The question addressed here is the strain along [100] under uniaxial stress needed for the volume per atom of Ag5Au3 (Pm) to reach 17.01 Å³ within 0.01 Å³. It is answered by EAM calculations run in LAMMPS. Calculations are available only at -2, -1, 0, +1 and +2 %.

The search starts at 0 %, where the result is 16.97 Å³.

So far the value is too low. It is known that stretching a crystal usually gives it more volume. The next run accordingly used +1 % and obtained 17.02 Å³.

The result is close enough to 17.01 Å³ to lie within the tolerance, so the search stops here.

By interpolation between the runs, the setting for exactly 17.01 Å³ is about +0.80 %.